I used LDA in GPAW to find which of 10 crystals of space group P3m1 reaches an effective electron mass of 0.417 mₑ. The tolerance was 0.040 mₑ, and each run covered one candidate. From earlier calculations we have the minimum direct gap for each candidate:

```
candidate  minimum direct gap (eV)
TiZnN2                        1.37
Al3AsP2                       2.38
Ga3InSeS3                     1.07
ZrHfSn2S8                     1.43
LaScO3                        3.83
Zn5HgTe6                      0.54
W2Te2SeS                      1.21
ZnCd3S4                       1.11
AlGaAsP                       1.18
AlGaInP3                      1.11
```

Earlier results tell us something about crystals of space group P3m1. When the minimum direct gap is larger, the effective electron mass is mostly larger too. I relied on that. I started with AlGaAsP, which gives 0.312 mₑ. This falls short. ZrHfSn2S8 has a larger minimum direct gap, 1.43 eV, so I tried it next. It gives 0.551 mₑ. The value is too high. Next came W2Te2SeS, with a smaller minimum direct gap of 1.21 eV. That gives 0.510 mₑ. The short answer is that the search found nothing. In total it took three runs. Based on what we computed and on the search rule, the minimum direct gap we need lies between 1.18 eV and 1.21 eV. I went through the candidates we had not tried yet. None of them has a minimum direct gap in that range. The best we got was 0.510 mₑ, for W2Te2SeS.